The mean nearest-neighbour distance of Ti2W3CN4 (P3m1) is to be brought to 2.140 Å, within 0.001 Å. The required biaxial strain in the (0001) plane is found by runs with PET-MAD-S 1.6, done in UPET. Runs are possible only at -1.5, -1, -0.5 and 0 %.

The first run is made at 0 %. It gives 2.144 Å. The present value is too high. The side to search is set by a known relation: stretching a crystal usually moves its atoms apart. Accordingly -1 % is used. It yields 2.137 Å. A straight line through the last two runs reaches the target at about -0.57 %. The nearest available setting is -0.5 %. It gives 2.140 Å. The target of 2.140 Å is therefore reached within the tolerance. The search stops here.